Problem: find the strain along [001] under uniaxial stress for which the mean nearest-neighbour distance of In2BSb3 (Imm2) equals 2.4769 Å within a tolerance of 0.0007 Å. Calculations use PBE+D3(BJ) in CP2K. Consider only -2.4, -1.2, 0, +1.2 and +2.4 %, since runs at any other setting are not possible here.

The run at 0 % returns 2.4799 Å.

With the value too high, the next setting is chosen on the side indicated by the fact that stretching a crystal usually moves its atoms apart. This is -1.2 %, and the result is 2.4767 Å.

This meets the target of 2.4769 Å within the tolerance. The search ends after two runs.